**Search among crystals of space group I-4 for a prescribed maximum zone-centre phonon frequency without LO shift**

The maximum zone-centre phonon frequency without LO shift of 14 crystals of space group I-4 is computed candidate by candidate at the SevenNet-0 level in SevenNet until a value of 332.31 cm⁻¹ within 20.00 cm⁻¹ is obtained. The following table lists the candidates together with their bulk modulus, taken from earlier calculations.

| candidate | bulk modulus (GPa) |
|---|---|
| Mg2SiSnSb4 | 40 |
| NiCu2PbS4 | 61 |
| Si9Ge | 89 |
| ZnAgAsO4 | 46 |
| LiPbBO4 | 56 |
| In5As4P | 44 |
| Zn4SiGeO8 | 122 |
| Hf2SiGeO8 | 226 |
| Zn2GeSnAs4 | 52 |
| Mg2SiSnP4 | 64 |
| AlGaCdSe4 | 28 |
| MgAlGaSe4 | 34 |
| InCu2BTe4 | 52 |
| Cd4SiGeO8 | 75 |

Earlier results for crystals of space group I-4 show that a higher bulk modulus mostly goes with a higher maximum zone-centre phonon frequency without LO shift, and this trend is used to guide the choice of candidates.

1. The first candidate, Hf2SiGeO8, yields a maximum zone-centre phonon frequency without LO shift of 803.68 cm⁻¹.
2. The result lies above the target, and the next candidate is therefore Zn4SiGeO8, whose bulk modulus is lower at 122 GPa. A value of 854.92 cm⁻¹ is obtained.
3. The result for Zn4SiGeO8 moves away from the target, contrary to the rule of thumb, indicating that bulk modulus alone does not determine the outcome. The search is continued. A lower bulk modulus is sought next because the value is too high, and AlGaCdSe4, with a bulk modulus of 28 GPa, gives 335.58 cm⁻¹.

This crystal is therefore the one sought, and the search was ended after three runs.